The share of Au replaced by Ag needed for a chosen lattice parameter a in MgAu (CsCl type)

Target: a lattice parameter a of 3.229 Å for MgAu (CsCl type), with a tolerance of 0.001 Å. We vary the share of Au replaced by Ag and calculate each case with LDA in the unnamed plane-wave code. Only 0, 25, 75 and 100 % are possible settings for a run here.

At 0 % the result is 3.219 Å. The first run used a setting at the end of the range. Its result was too low. Only settings on one side remain. The next run uses 25 %. It gives 3.220 Å. We moved toward the target but not far enough. The next run, at 75 %, gives 3.229 Å. That is inside the tolerance. No further runs are needed.